To find which of 14 crystals of three elements reaches a band gap of 3.23 eV within 0.10 eV, candidates are calculated in turn with revPBE in SIESTA 5.4.2.

Previous calculations supply the formation energy of all candidates, as shown in the table below.

```
candidate,formation energy (eV/atom)
Ti2NiS4 (C2/m),-1.12
ZnNiRu2 (P4/mmm),0.13
Cd2TeSe (P3m1),-0.54
CrFeO3 (R32),-1.56
Si2GeSn (P3m1),0.17
TiSiO4 (Cmmm),-2.61
ZrHfO4 (P-4m2),-3.33
Hf3SnO8 (I-42m),-2.92
Nb2Si3C5 (R3m),0.05
TiIrO3 (R3c),-1.54
YNbO4 (P2/c),-3.09
Co2NiS4 (C2/m),-0.27
SnSiO3 (cubic perovskite),-1.55
Ru4Si3Ge (R3),-0.50
```

Earlier results for crystals of three elements show that those with a higher formation energy mostly have a smaller band gap. This trend guides the choice of the next candidate.

Starting with ZrHfO4, we obtain 4.18 eV.

The value is above the target. The next candidate therefore has a higher formation energy: TiSiO4, at -2.61 eV/atom, gives 1.04 eV.

A straight line through the last two results puts the target at a formation energy of about -3.11 eV/atom. Of the candidates left, YNbO4 (-3.09 eV/atom) comes nearest, and it gave 3.29 eV.

Its result matches the target of 3.23 eV within the tolerance, so the search stops after three runs with this crystal.